Calculations with PBEsol in VASP were run on one candidate at a time to find which of 9 crystals that contain rhodium had a mean nearest-neighbour distance of 2.45 Å, within 0.03 Å.

The candidates and their known mean atomic mass were as follows.

```
candidate,structure,mean atomic mass (u)
Al3Co2Rh,P-3m1,50
AlCoRh,Pmmm,63
Li2ScRhO4,P-3m1,28
BeAl2Rh3,P-3m1,62
RhRu5,P-3m1,101
AlCu3Rh2O6,C2/m,43
MgRh4O8,R3m,43
CrRh3,Cu3Au type,90
Al5CoRh4,P4/m,61
```

In earlier results for crystals that contain rhodium, a larger mean nearest-neighbour distance was mostly found where the mean atomic mass was higher. This trend guided the search.

Starting with AlCu3Rh2O6, the result was 1.87 Å. Being too low, the value called for a crystal with a higher mean atomic mass. CrRh3, at 90 u, was chosen and gave 2.64 Å. Since the last result exceeded the target, AlCoRh was tried next, as its mean atomic mass of 63 u was lower. It gave 2.47 Å. The tolerance was met with this crystal, and the search ended.